Take AlGaO3 (Cm). Which biaxial strain in the (001) plane gives it a mean nearest-neighbour distance of 1.8381 Å, to within 0.0008 Å? We'll find out by running PET-OMat-S in UPET. Runs are possible at -1.5, -0.75, 0, +0.75 and +1.5 %. That's the full list.

We start at 0 %. That gives 1.8420 Å. The last value was too high. We know stretching a crystal usually moves its atoms apart. That tells us the side to search. -0.75 % is next, and it gives 1.8381 Å. This one is within the tolerance. So we are finished. It took two runs.